The question here is at which pressure the lattice parameter c of ZrTi9Ge6 (Amm2) reaches 7.531 Å, within 0.007 Å. I answered it with MACE-MPA-0 calculations in MACE. The calculations can only be done at 0, 3, 6 and 9 GPa.

I started at 6 GPa. This gives 7.428 Å. So far the result is too low. Since pressure usually shortens the lattice parameters, the next setting should be 3 GPa. The run with 3 GPa gives 7.476 Å.

A linear estimate from the last two runs puts the target near −0.4 GPa. The closest setting I can use is 0 GPa. The result there is 7.531 Å. The result matches 7.531 Å within the tolerance. So the search stops after three runs.